Problem: at which thickness of a hydrogen-capped film with (110) faces does the electron affinity of SiGe (zinc blende) reach 2.879 eV, within 0.040 eV? Calculations with PBEsol in the unnamed code answer this. The setting must be one of 3.9, 7.9, 11.8 and 15.7 Å, as no other runs are possible.

At 11.8 Å, the first run gives 3.554 eV. Too high so far. A second run at 15.7 Å, needed to see the direction, gives 3.623 eV.

Turning around after the wrong step, the run at 3.9 Å gives 2.874 eV. This is within the tolerance, so the search ends here.

Below is a summary of all runs, kept in the order in which they were performed.

| thickness (Å) | electron affinity (eV) |
|---|---|
| 11.8 | 3.554 |
| 15.7 | 3.623 |
| 3.9 | 2.874 |